To see where the lattice parameter c of GaIn5As6 (P-4m2) comes to 18.08 Å within 0.01 Å, I varied the pressure and calculated each case with r2SCAN in VASP 6.6.1. The settings available to me are 0, 0.5, 1 and 1.5 GPa, and nothing in between.

Starting at 0 GPa, I got a value of 18.13 Å.

The last result was too high, and since pressure usually shortens the lattice parameters, 0.5 GPa was the sensible next setting. That run gave 18.08 Å. Close enough to the target, so I stopped here.